To find which of 10 films with (110) faces reaches an ionisation energy of 5.24 eV (within 0.05 eV), I ran PBEsol in VASP on one candidate after another.

For each candidate, the band gap is known from earlier calculations and is shown below.

| candidate | crystal structure | film | band gap (eV) |
|---|---|---|---|
| Ba2YTaO6(110) | Fm-3m | 11.9 Å | 2.471 |
| RbInS2(110) | I-42d | 10.4 Å | 2.066 |
| MgSiN2(110) | I-42d | 8.2 Å | 2.525 |
| LaTaN2O(110) | Fmmm | 8.4 Å | 1.091 |
| CsF(110) | rock salt | 4.3 Å | 4.508 |
| InP(110) | zinc blende | 16.6 Å | 0.966 |
| Hf3Sn3S10O2(110) | – | 8 Å, O at the surface | 0.792 |
| ScN(110) | rock salt | 9.5 Å | 0.326 |
| NaCl(110) | rock salt | 15.8 Å | 4.371 |
| SnS(110) | Pnma | 9.4 Å | 0.675 |

I chose the next candidate using a trend from earlier results: for films with (110) faces, a larger band gap mostly means a higher ionisation energy.

First I calculated CsF(110) and got 5.33 eV. Since the value is too high, the next choice is NaCl(110), whose band gap is smaller at 4.371 eV. The result is 6.24 eV. That result for NaCl(110) goes against the trend, so the band gap alone doesn't decide it. I continued from this point. Since the value is too high, the next choice is MgSiN2(110), whose band gap is smaller at 2.525 eV. The result is 5.35 eV. Fitting a straight line to the last two results, the target should be at a band gap of roughly 2.297 eV. The closest remaining candidate is Ba2YTaO6(110) (2.471 eV), which gives 5.24 eV. So this crystal is the answer, after four runs.